The target is a minimum direct gap of 4.12 eV, within 0.02 eV, among 9 crystals that contain niobium. Each candidate is calculated in turn with LDA, using GPAW.

Earlier calculations give the volume per atom of each candidate, as listed below.

```
candidate                  volume per atom (Å³)
NbCu3S4 (P-43m)                            19.2
NaNbO3 (cubic perovskite)                  11.8
NbAg3S4 (P-43m)                            24.8
NaNbSeS (P-6m2)                            18.1
KNbO3 (cubic perovskite)                   12.2
Li3NbO4 (I-43m)                             8.9
NbAlPb2O6 (Fm-3m)                          11.6
YNbO4 (P-4m2)                              10.9
ScNbO4 (P-4m2)                             10.0
```

Within crystals that contain niobium, earlier results link a larger volume per atom to a smaller minimum direct gap in most cases, which guides the choice of candidates.

The first candidate is NbAlPb2O6, with a minimum direct gap of 2.56 eV. With the result too low, ScNbO4 is chosen for its smaller volume per atom of 10.0 Å³. It returns 2.26 eV. The result for ScNbO4 moved away from the target, against the rule of thumb, so the volume per atom is not all that counts. With the result too low, Li3NbO4 is chosen for its smaller volume per atom of 8.9 Å³. It returns 4.12 eV. This is the crystal the search was looking for, found after three runs.